### Sifting through films that contain aluminium in pursuit of a given ionisation energy

Here the search runs over 8 films that contain aluminium: the aim is an ionisation energy of 6.41 eV, within 0.10 eV, and each candidate is calculated on its own with PBEsol in SIESTA. The table that follows sets out the band gap for each candidate, taken from earlier calculations.

| candidate | crystal structure | film | band gap (eV) |
|---|---|---|---|
| Al5Sb3As2(11-20) | – | 11 Å, As at the surface | 1.26 |
| Al4SbAs2P(11-20) | R3m | 8.1 Å | 0.85 |
| ScAlN2(110) | P4/mmm | 12.9 Å | 1.13 |
| BaAlAgH6(110) | F-43m | 5.4 Å | 1.85 |
| AlInO3(11-20) | R3c | 5.2 Å | 1.65 |
| Al2O3(100) | – | 12 Å, Al at the surface | 4.35 |
| Al3GaO6(11-20) | R-3 | 7.3 Å | 2.97 |
| AlIn3N4(10-10) | – | 12 Å, Al at the surface | 0.53 |

Looking at earlier results for films that contain aluminium, a larger band gap generally comes with a higher ionisation energy. This trend, limited to films that contain aluminium, shapes the search.

1. For Al3GaO6(11-20), the first crystal calculated, the ionisation energy is 7.37 eV.
2. To bring the value down, the next choice has a smaller band gap: AlInO3(11-20), at 1.65 eV, giving 6.45 eV.

With that result, the search has found its crystal, after two runs.